At which pressure does Cd (hcp) reach a volume per atom of 21.46 Å³, within 0.07 Å³? We answer that by running SevenNet-0 calculations in SevenNet 0.13.0. We can only run it at 0, 1, 2 and 3 GPa, so those are the settings to pick from.

First try: 0 GPa, which gives 22.97 Å³. The value so far is too high, and we know that pressure lowers the volume per atom. That points us to 1 GPa, which gives 22.38 Å³. If you draw a straight line through the last two points, it reaches the target near 2.6 GPa. So we go to 3 GPa, the closest available, and get 21.48 Å³. That's within the tolerance of the target, so we can stop here.